Among 10 crystals that contain manganese, a crystal is sought with a net spin moment per atom of 1.383 μB, within a tolerance of 0.040 μB. The net spin moment per atom of each candidate is calculated in turn with PBE, using Quantum ESPRESSO 7.5. The crystal structures had been relaxed beforehand with PBEsol. The density of states near the Fermi level of each candidate is known from earlier calculations and is listed below.

<table>
<tr><th>candidate</th><th>DOS within 0.2 eV of the Fermi level (states/eV per atom)</th></tr>
<tr><td>Mn3Co3Sn2 (P4mm)</td><td>1.11</td></tr>
<tr><td>MnAl2RePb2 (P-4m2)</td><td>0.36</td></tr>
<tr><td>MnFePt6 (Fm-3m)</td><td>0.84</td></tr>
<tr><td>Y2MnFeO6 (P-6m2)</td><td>0.28</td></tr>
<tr><td>TaMnC (I-4m2)</td><td>0.55</td></tr>
<tr><td>Ca2HfMnBi4 (P-4m2)</td><td>0.49</td></tr>
<tr><td>NbMnC (I-4m2)</td><td>0.63</td></tr>
<tr><td>Mn2CoAuGe2 (P-6m2)</td><td>0.79</td></tr>
<tr><td>MnFe2 (Fmmm)</td><td>1.15</td></tr>
<tr><td>Mn2CoPdGe2 (P-6m2)</td><td>0.73</td></tr>
</table>

Previous results for crystals that contain manganese indicate that the net spin moment per atom is mostly larger where the density of states near the Fermi level is higher. This relation informs the selection. The search begins with MnFePt6, whose net spin moment per atom is calculated to be 1.081 μB. Since the value falls short of the target, the next candidate should have a higher density of states near the Fermi level. The choice falls on Mn3Co3Sn2 (1.11 states/eV per atom), which gives 1.404 μB. This crystal thus satisfies the criterion, and the search ends here.